This record follows a search through 9 crystals of space group R-3 for a band gap of 0.41 eV, within 0.10 eV. Each candidate is calculated in turn with PBEsol, using ABINIT. Earlier calculations provide the formation energy for all candidates. They are collected here.

| candidate | formation energy (eV/atom) |
|---|---|
| SrCaC2O6 | −2.3375 |
| Li2VSbO6 | −1.9639 |
| SnPb6Se7 | −0.5218 |
| Al6WO12 | −2.8090 |
| MgTiO3 | −3.0505 |
| Sc2GaInO6 | −2.6003 |
| Sr2LaTaO6 | −3.1705 |
| SnPb6S7 | −0.5410 |
| Sr2ScTaO6 | −3.3101 |

We rely on a trend seen in earlier results for crystals of space group R-3. Those with a higher formation energy mostly have a smaller band gap.

For the first candidate, Sr2ScTaO6, the band gap comes out as 3.54 eV. The value is too high, which points to a higher formation energy. The next choice, Li2VSbO6 at −1.9639 eV/atom, yields 1.73 eV. Since the result exceeds the target, the next choice is SnPb6S7, whose formation energy of −0.5410 eV/atom is higher. It yields 0.00 eV. The search ends here without a match. Judging by the results so far and the rule that guided the search, the crystal we are looking for should have a formation energy between −1.9639 eV/atom and −0.5410 eV/atom, but none of the candidates not yet computed falls in that range. The closest result came from SnPb6S7, at 0.00 eV.